Among 11 crystals of space group P3m1, we look for a band gap of 2.48 eV, within 0.07 eV. The band gap of each candidate is calculated in turn, with SCAN in GPAW 26.7.0.

The table below lists the mean nearest-neighbour distance of each candidate, taken from earlier calculations.

```
candidate   mean nearest-neighbour distance (Å)
ScBN2                                      1.69
ZnCdSe2                                    2.50
AlGa3SbAs3                                 2.48
Ga2SbAs                                    2.51
AlGaIn2N4                                  1.98
In3SbAsP                                   2.63
AlIn2SbAs2                                 2.58
HgCdTe2                                    2.81
Al3AsP2                                    2.38
CdZnS2                                     2.38
AlGa2AsP2                                  2.38
```

We can use what is known about crystals of space group P3m1. In earlier results, those with a larger mean nearest-neighbour distance mostly had a smaller band gap, and we choose the next candidate accordingly.

For AlGa3SbAs3, our first candidate, the calculation gives 0.00 eV. Since we are below the target, we move to a smaller mean nearest-neighbour distance. The candidate is ScBN2 (1.69 Å), and it gives 2.48 eV. That is within the tolerance, so this crystal is the one we wanted.